### Ga2BP3 (Cmc2_1): the strain along [010] under uniaxial stress required for a prescribed mean nearest-neighbour distance

For Ga2BP3 (Cmc2_1), we searched for the strain along [010] under uniaxial stress yielding a mean nearest-neighbour distance of 2.0962 Å within 0.0006 Å, with each run calculated at the MS0 level in VASP. Runs can be carried out only at -1.5, -0.75, 0, +0.75 and +1.5 %, with no intermediate settings.

Starting at 0 %, we obtain 2.1029 Å. So far the value is too high. It is known that stretching a crystal usually moves its atoms apart, and the search therefore continues with -1.5 %, for which we obtain 2.0959 Å. Since this is within the tolerance, the search is complete after two runs.